For BP (zinc blende), the pressure was sought at which the longitudinal speed of sound equalled 11.05 km/s to within 0.04 km/s. The longitudinal speed of sound was calculated with PET-OMAD-S using UPET. No settings other than 0, 5, 10 and 20 GPa could be used for the runs.

The search began at 0 GPa, where the result was 10.60 km/s. Since the first run already lay at an end of the range and fell below the target, the remaining choices lay on a single side. The search moved to 5 GPa, where the result was 10.82 km/s. The last two results, joined by a straight line, pointed to roughly 10.2 GPa. Since 10 GPa was the nearest available setting, the run was made there, giving 11.03 km/s. The value was within the tolerance, so the search concluded after three runs.